The search covers 11 crystals of space group P-3m1, and ends when a candidate with a maximum zone-centre phonon frequency without LO shift of 874.74 cm⁻¹, within 30.00 cm⁻¹, is found. Each SevenNet-l3i5 calculation is done in SevenNet. The mean nearest-neighbour distance of each candidate, known from earlier calculations, is listed below.

| candidate | mean nearest-neighbour distance (Å) |
|---|---|
| CsAg3O2 | 2.35 |
| Mg3ZrSn2O9 | 2.07 |
| Mn3Zn2Au | 2.60 |
| LiAuB2C2 | 1.89 |
| TiMoN2 | 2.15 |
| HfW2C3 | 2.20 |
| Sr3Nb2SnO9 | 2.21 |
| ZrHf2C2N | 2.29 |
| KAgBr2 | 3.06 |
| TaAlN2 | 2.10 |
| TiAl | 2.80 |

The choice is guided by earlier results for crystals of space group P-3m1: in these, the maximum zone-centre phonon frequency without LO shift is mostly lower where the mean nearest-neighbour distance is larger. Starting with LiAuB2C2, the result is 1091.16 cm⁻¹. This is too high, so a crystal with a larger mean nearest-neighbour distance is tried next: HfW2C3, whose mean nearest-neighbour distance is 2.20 Å. It gives 610.59 cm⁻¹. A linear estimate from the last two results points to a mean nearest-neighbour distance of roughly 2.03 Å. The closest remaining candidate is Mg3ZrSn2O9, at 2.07 Å, which gives 890.14 cm⁻¹. This is the crystal being sought, so the search ends here.